I wanted to find the share of As replaced by P at which the transverse speed of sound of AlGa4SbAs4 (Cm) reaches 2.817 km/s, within 0.020 km/s, using SevenNet-l3i5 calculations in SevenNet 0.13.0. The available settings are limited to 25, 50, 75 and 100 %, and I have no runs at any other value.

I started at 100 % and obtained 2.968 km/s. I started at the end of the available range and got a value that was too high. That leaves only the settings on one side, and I continued with 50 %, which gave 2.699 km/s. The linear estimate from the two latest runs is 72 %. Taking the nearest setting, 75 %, I obtained 2.825 km/s. The result lies within the tolerance of the target, so no further runs are needed.

I summarize the runs in the table that follows, keeping the order in which they were run.

```
share replaced (%)  transverse speed of sound (km/s)
100                                            2.968
50                                             2.699
75                                             2.825
```